# Searching among films with (11-20) faces for a crystal with a chosen electron affinity

The search covers 10 films with (11-20) faces and looks for an electron affinity of 3.525 eV, allowing 0.040 eV. Candidates are calculated singly with PBE+D4, using CP2K. The geometries entering the workflow had already been relaxed using PBEsol, not the method of the property calculations.

For each candidate, the band gap is known from previous calculations. The values are as follows.

```
candidate,crystal structure,film,band gap (eV)
Ga2AsP(11-20),P3m1,3.9 Å,1.9
GaBP2(11-20),P3m1,3.5 Å,1.3
AlInTeC(11-20),R3m,3.6 Å,1.0
CdZnS2(11-20),P3m1,3.9 Å,2.8
GaAs(11-20),wurtzite,4.0 Å,1.8
LiAgF2(11-20),P6_3/mmc,5.9 Å,2.0
Zn2SeS(11-20),P3m1,5.8 Å,2.6
AlBiO3(11-20),R3c,5.4 Å,2.3
InCuO2(11-20),P6_3/mmc,6.6 Å,0.2
Ga2InSb2As(11-20),P3m1,8.6 Å,0.8
```

The choice is guided by earlier results for films with (11-20) faces, where the electron affinity is mostly smaller when the band gap is larger.

The first calculation, for LiAgF2(11-20), yields 4.378 eV. This is too high, so the next candidate should have a larger band gap. The choice is CdZnS2(11-20), whose band gap is 2.8 eV, and it gives 3.524 eV. With this value the crystal meets the requirement, and no further candidates need to be calculated.